Our task is to find, among 12 films that contain titanium, a crystal whose density of states near the Fermi level is 0.710 states/eV per atom, within 0.030 states/eV per atom. Each candidate is calculated in turn with PBE, using GPAW. The mean nearest-neighbour distance of each candidate is known from earlier calculations and is listed below.

```
candidate        crystal structure                     film  mean nearest-neighbour distance (Å)
TiN(001)                 rock salt                   19.1 Å                               2.0890
ZrTi2Si3(010)                    –  13 Å, Zr at the surface                               2.6417
TiZn2Cu(110)                     –   8 Å, Ti at the surface                               2.6587
TiVO4(100)                    Cmmm                    9.8 Å                               1.8731
TiMoSi2Ge2(100)                 C2                    6.3 Å                               2.5591
Ti2Ni(111)            antifluorite                   10.1 Å                               2.5158
ZrTiSi2(010)                P2_1/m                    5.6 Å                               2.5073
TiTaSi4(001)                     –   9 Å, Ta at the surface                               2.5624
TiNbC2(10-10)                 R-3m                    4.5 Å                               2.0292
Ti2Si3Ge(100)                   C2                    4.2 Å                               2.4718
ZrTi2N3(10-10)               P-3m1                    5.4 Å                               1.9586
TiSi(110)                rock salt                    5.4 Å                               2.5060
```

We let earlier results for films that contain titanium guide the choice. In those, a larger mean nearest-neighbour distance mostly came with a higher density of states near the Fermi level.

1. Our first candidate, TiVO4(100), has a density of states near the Fermi level of 0.336 states/eV per atom.
2. The value lies below the target. Moving to a larger mean nearest-neighbour distance, we calculate TiNbC2(10-10), whose mean nearest-neighbour distance is 2.0292 Å, and get 0.714 states/eV per atom.

The search is finished, since this crystal comes close enough to 0.710 states/eV per atom. It took two runs.